We sought the pressure at which the minimum direct gap of Nb2SnO6 (P-3m1) reaches 2.981 eV, within 0.020 eV, using PBE0@PBE calculations in GPAW 26.7.0. The calculations used structures that had previously been relaxed with r2SCAN. The calculations are limited to 0, 2, 4 and 6 GPa.

A first calculation at 0 GPa yielded 3.246 eV. The search began at an extreme setting. That run gave a value above the target. All remaining candidates therefore lie on one side. The next run, at 2 GPa, gives 3.112 eV. A linear estimate from the last two runs places the target near 4.0 GPa. We used the nearest available setting, 4 GPa, and obtained 2.977 eV. This lies within the tolerance of the target value. No further runs are needed.